### Which of the crystals that contain bismuth meets a set effective electron mass

This search looked for an effective electron mass of 0.26 mₑ, within 0.03 mₑ, among 9 crystals that contain bismuth. The effective electron mass was computed candidate by candidate with r2SCAN+D3(BJ) in GPAW 26.7.0.

For reference, the candidates' minimum direct gaps from earlier calculations were as follows.

| candidate | structure | minimum direct gap (eV) |
|---|---|---|
| Bi3SbTe4S2 | Cm | 0.55 |
| BiSbI6 | P312 | 2.18 |
| Bi2TeS2 | R-3m | 1.46 |
| NaBiS2 | R-3m | 1.90 |
| Bi2S2ICl | Pmn2_1 | 2.31 |
| AgBiSCl2 | Cmcm | 1.33 |
| Bi6Te7Se2 | C2/m | 0.74 |
| Zn3Bi2S2Cl8 | C2/m | 3.18 |
| Mg3Bi2S2Cl8 | C2/m | 2.35 |

The search drew on earlier results for crystals that contain bismuth, in which a larger minimum direct gap mostly coincided with a larger effective electron mass.

For Bi2TeS2, the first candidate, the result was 0.18 mₑ.

The result lay below the target. The next candidate, BiSbI6, had a larger minimum direct gap (2.18 eV) and gave 0.40 mₑ.

A straight line through the two latest results set the target near a minimum direct gap of 1.72 eV, so NaBiS2, at 1.90 eV, was calculated next. It gave 0.27 mₑ.

With this result inside the tolerance, the crystal was identified and no further candidates were examined. The search used three runs.